Tuning the mean nearest-neighbour distance of SiGe (P-3m1) by biaxial strain in the (0001) plane

This search finds the biaxial strain in the (0001) plane that brings the mean nearest-neighbour distance of SiGe (P-3m1) to 2.424 Å, with a tolerance of 0.002 Å. All runs were done with PET-OMAD-S in UPET. Keep in mind that the calculations are available at 0, +1.5, +3 and +4.5 % and at no other settings.

The first run, at 0 %, gives 2.391 Å.

At this point the result is too low. It is known that stretching a crystal usually moves its atoms apart. Following that, the next run uses +3 %, and the value there is 2.419 Å.

We moved toward the target but did not reach it, so we continue to +4.5 %. The result is 2.424 Å.

That meets the target within the tolerance, which ends the search after three runs.